We want to find the thickness of a film with (110) faces at which InSb (zinc blende) has an ionisation energy of 4.519 eV, within 0.010 eV. The runs are done with revPBE in GPAW 26.7.0. Before the calculations, all structures were relaxed with a different method, r2SCAN. Keep in mind that calculations are available only at 4.7, 7, 9.4 and 11.7 Å, so the answer has to be one of these settings.

At 4.7 Å, the first calculation yields 4.713 eV. Result of the first run, at an extreme setting: too high. Settings on one side are therefore excluded, and 7 Å is run next. It gives 4.521 eV. That is within the tolerance, which ends the search after two runs.